This search finds the pressure for which the lattice parameter a of K2Br3 (R-3c) equals 8.516 Å within 0.030 Å. Calculations: r2SCAN, the unnamed code. The search is limited to 0, 2, 4, 6 and 8 GPa. Runs at other settings are not possible.

A first calculation at 0 GPa returns 8.834 Å.

So far the result is too high. We know that pressure usually shortens the lattice parameters. This points to 4 GPa, which gives 8.442 Å.

The results at 0 GPa and 4 GPa bracket the target. The run at 2 GPa, in between, gives 8.600 Å.

The search ends without a match. The target of 8.516 Å falls between the results for 2 GPa and 4 GPa, but both miss the tolerance. 4 GPa comes closest, at 8.442 Å. Linear interpolation gives about 3.1 GPa for the target.